At which thickness of a film with (110) faces does the ionisation energy of PbS (rock salt) equal 4.850 eV, within 0.020 eV? PBEsol calculations in VASP 6.6.1 are used to answer this. Runs are available at 4.2, 8.3, 12.5 and 16.7 Å and at no intermediate or further settings.

The run at 16.7 Å is the first and gives 4.543 eV. With the first run at the edge of the range giving too low a value, the search could only move in one direction. 8.3 Å was therefore used next and gave 4.636 eV. The direction was right, but a larger step is needed. At 4.2 Å, the result is 4.844 eV. The result is within the tolerance, which ends the search. In total, three runs were needed.